This search goes through 8 films with (0001) faces that contain molybdenum looking for a surface energy of 3.4 J/m², within 0.1 J/m². We run PBE in VASP on one candidate at a time. The table below collects the mean nearest-neighbour distance of each candidate, taken from earlier calculations.

| candidate | crystal structure | film | mean nearest-neighbour distance (Å) |
|---|---|---|---|
| W3Mo(0001) | R-3m | 4.6 Å | 2.4964 |
| TlMo3Te3(0001) | P6_3/m | 6.9 Å | 2.7994 |
| MoSi2(0001) | P6_222 | 11.0 Å | 2.5086 |
| GaMoSi(0001) | P3_212 | 6.6 Å | 2.5854 |
| NaMo3S3(0001) | P6_3/m | 11.1 Å | 2.5451 |
| Rh3Mo(0001) | P6_3/mmc | 4.4 Å | 2.5362 |
| NbMo2(0001) | CdI2 type | 11.2 Å | 2.6503 |
| WMo3(0001) | R-3m | 5.5 Å | 2.5347 |

For films with (0001) faces that contain molybdenum, past results suggest that a lower surface energy usually comes with a larger mean nearest-neighbour distance. We pick candidates with that in mind. First up is WMo3(0001), with a surface energy of 3.2 J/m². That is too low, so we moved to a crystal with a smaller mean nearest-neighbour distance: MoSi2(0001), at 2.5086 Å. It gives 2.0 J/m². The rule of thumb did not hold for MoSi2(0001), whose result is further from the target. Other factors besides the mean nearest-neighbour distance play a part, so we keep going. To bring the value up to the target, we chose a crystal with a smaller mean nearest-neighbour distance, namely W3Mo(0001) at 2.4964 Å. The result is 3.4 J/m². This is the one we were looking for, found after three runs.